GFN1-xTB calculations in tblite are used to find the biaxial strain in the (0001) plane at which WMo3TeS7 (P3m1) has a density of 6.343 g/cm³, to within 0.020 g/cm³. Runs are limited to -2, -1, 0, +1 and +2 %.

Run 1 at 0 % yields 6.446 g/cm³.

Current value: too high. It is known that stretching a crystal usually lowers its density. This points to +2 % as the next setting, and it gives 6.231 g/cm³.

The last two points put the target near +1.0 % on a straight line. Run at +1 %, the nearest available, gives 6.336 g/cm³.

That is near enough to 6.343 g/cm³, so the search ends after three runs.